Among 10 crystals that contain sulfur, I am looking for one with a Young's modulus of 125.14 GPa, within 1.00 GPa. I calculate the Young's modulus one candidate at a time with LDA in GPAW 26.7.0. Earlier calculations already provide the volume per atom of each candidate. I list these values here.

| candidate | volume per atom (Å³) |
|---|---|
| LiAlS2 (R-3m) | 15.21 |
| ZnCdSeS (R3m) | 22.57 |
| PbS (NiAs type) | 25.16 |
| Cd2SnS3 (P-3m1) | 20.27 |
| LiYS2 (R-3m) | 18.99 |
| NaYS2 (R-3m) | 21.21 |
| RbYS2 (R-3m) | 25.45 |
| NbAg3S4 (P-43m) | 24.81 |
| KYS2 (R-3m) | 24.02 |
| Al2CuAgS4 (I-4) | 18.82 |

Earlier results for crystals that contain sulfur show that those with a larger volume per atom mostly have a lower Young's modulus, and I used this to guide my choice.

1. The first candidate is ZnCdSeS, with a Young's modulus of 64.53 GPa.
2. The value is below the target. I therefore chose LiAlS2, with its smaller volume per atom of 15.21 Å³, and got 125.46 GPa.

I therefore ended the search here, since this is the crystal I set out to find.